Goal: find the strain along [0001] under uniaxial stress that brings the band gap of AlInAs2 (R3m) to 0.545 eV within 0.010 eV, using PBEsol calculations in Quantum ESPRESSO 7.5. Runs are available only at -3.6, -2.4, -1.2 and 0 %.

At 0 % the result is 0.394 eV.

I began at one end of the available settings. The value was too low, so the only settings left to try were on one side, and I continued with −2.4 %. It gave 0.545 eV.

That is within tolerance, so I stopped there.